The target was an elastic constant C13 of 65 GPa, within 7 GPa, and the candidates were 17 crystals that contain germanium. I calculated them one at a time with rigid-ion Morse in LAMMPS 22 Jul 2025.

I started from the mean nearest-neighbour distance values that earlier calculations had produced for the candidates:

```json
[
  {"candidate": "Zr2SiGeO8 (I-4m2)", "mean nearest-neighbour distance (Å)": 1.726},
  {"candidate": "MgGeO3 (R32)", "mean nearest-neighbour distance (Å)": 1.912},
  {"candidate": "Mg4SiGeO8 (I-4)", "mean nearest-neighbour distance (Å)": 1.753},
  {"candidate": "Ba2ZrGeO6 (P4/mmm)", "mean nearest-neighbour distance (Å)": 2.140},
  {"candidate": "GeO2 (P4_2/mnm)", "mean nearest-neighbour distance (Å)": 1.896},
  {"candidate": "GeSn3O8 (R-3)", "mean nearest-neighbour distance (Å)": 1.966},
  {"candidate": "SiGeSn2O8 (P-4m2)", "mean nearest-neighbour distance (Å)": 1.706},
  {"candidate": "Mg2Ge3O8 (P6_3mc)", "mean nearest-neighbour distance (Å)": 1.899},
  {"candidate": "Zr3GeO8 (R-3m)", "mean nearest-neighbour distance (Å)": 2.114},
  {"candidate": "ZrZn2GeO6 (R3)", "mean nearest-neighbour distance (Å)": 1.942},
  {"candidate": "Zr2GeO6 (P-3m1)", "mean nearest-neighbour distance (Å)": 2.089},
  {"candidate": "ZnGeO3 (R-3)", "mean nearest-neighbour distance (Å)": 1.873},
  {"candidate": "Mg4SiGeO8 (P3m1)", "mean nearest-neighbour distance (Å)": 1.779},
  {"candidate": "Mg3ZnGe2O8 (P-3m1)", "mean nearest-neighbour distance (Å)": 1.819},
  {"candidate": "ZrSiGeSnO8 (I-4)", "mean nearest-neighbour distance (Å)": 1.763},
  {"candidate": "Mg3ZnGe2O8 (R-3m)", "mean nearest-neighbour distance (Å)": 1.840},
  {"candidate": "Mg4SiGeSn2O12 (R3)", "mean nearest-neighbour distance (Å)": 1.919}
]
```

I relied on a trend seen in earlier results for crystals that contain germanium: a larger mean nearest-neighbour distance mostly came with a higher elastic constant C13. I started with GeSn3O8, which gave 131 GPa. The result was above the target, so the next candidate needed a smaller mean nearest-neighbour distance. I chose Mg4SiGeO8 (P3m1) (1.779 Å), which gave 65 GPa. With this crystal inside the tolerance, the search was complete after two runs.